Matching a wanted effective electron mass within crystals that contain indium

We are looking among 8 crystals that contain indium for one with an effective electron mass of 1.14 mₑ, give or take 0.01 mₑ. Each candidate is calculated separately with revPBE+D3(BJ) in CP2K 2026.2. Before these calculations, the structures had been relaxed with r2SCAN. Earlier calculations give the band gap of each candidate. The table below lists them.

\begin{tabular}{lr}
\hline
candidate & band gap (eV) \\
\hline
AlInS3 (Cm) & 1.488 \\
AlGaInAs3 (Pm) & 0.475 \\
Al2Ga3InAs6 (Pm) & 0.623 \\
AlIn2As3 (Pm) & 0.323 \\
AlInSe3 (Cm) & 0.688 \\
AlInO3 (Cm) & 2.175 \\
AlInPO5 (P1) & 3.137 \\
Al2GaIn3As6 (Pm) & 0.315 \\
\hline
\end{tabular}

Among crystals that contain indium, a larger band gap has mostly gone with a larger effective electron mass in earlier results. That guides which candidate we try. Starting with AlInSe3, we get 0.14 mₑ. Since that is too low, we choose AlInPO5, with a larger band gap of 3.137 eV, and obtain 1.14 mₑ. This is the crystal we were after, found after two runs.